This section follows a search through 8 crystals of space group Cm for a formation energy of -0.980 eV/atom, with a tolerance of 0.030 eV/atom, where each candidate was calculated in turn with PET-OMat-S+D3(BJ) in UPET 0.3.1.

Earlier calculations give the volume per atom of every candidate, and these values are collected in the following table.

<table>
<tr><th>candidate</th><th>volume per atom (Å³)</th></tr>
<tr><td>Al2GaIn3Se3S3</td><td>25.121</td></tr>
<tr><td>AlGaIn3Sb5</td><td>32.446</td></tr>
<tr><td>Cd5PbTeS5</td><td>27.498</td></tr>
<tr><td>AlB5PN5</td><td>12.070</td></tr>
<tr><td>Ga2AsP</td><td>21.501</td></tr>
<tr><td>Ga2In4As3P3</td><td>25.097</td></tr>
<tr><td>Pt2Sn2SeS7</td><td>20.879</td></tr>
<tr><td>ScAl2Ga2InN6</td><td>12.182</td></tr>
</table>

Among crystals of space group Cm, a larger volume per atom has mostly gone along with a higher formation energy in earlier results, which served as a guide in this search. The first calculation, for AlGaIn3Sb5, gives a formation energy of -0.040 eV/atom. To bring the value down, the search moves to a smaller volume per atom and takes ScAl2Ga2InN6 (12.182 Å³), which gives -0.979 eV/atom. This crystal meets the target within the tolerance and ends the search.